The question is at which biaxial strain in the (001) plane the maximum atomic spin moment of FeNi (P4/mmm) reaches 2.82 μB, within 0.01 μB, and r2SCAN calculations in VASP 6.6.1 are used to find it. The geometries used here come from an earlier relaxation with PBEsol. The calculations can only be done at -2, -1, 0, +1 and +2 %, not at values in between.

The search begins at 0 %, which gives 2.84 μB. The value is above the target. With only one run there is no way to know which direction helps, so a second calculation at −1 % follows and yields 2.82 μB. That is within the tolerance of the target, so the search stops here.